At which share of As replaced by Sb does the maximum zone-centre vibration frequency of Ga4As3P (P-43m) reach 316 cm⁻¹, within 2 cm⁻¹? Calculations with PBEsol in VASP answer this. The data set covers 0, 33.3, 66.7 and 100 % and no other settings.

The first run, at 33.3 %, gives 323 cm⁻¹.

Too high. A single run gives no direction, so we try 0 %. The result is 337 cm⁻¹.

Wrong direction. A run at 100 %, on the other side, gives 307 cm⁻¹.

By a straight line through the last two points, the target lies at about 70 %. Nearest setting: 66.7 %. Result: 315 cm⁻¹.

This matches the target of 316 cm⁻¹ within the tolerance. The search stops after four runs.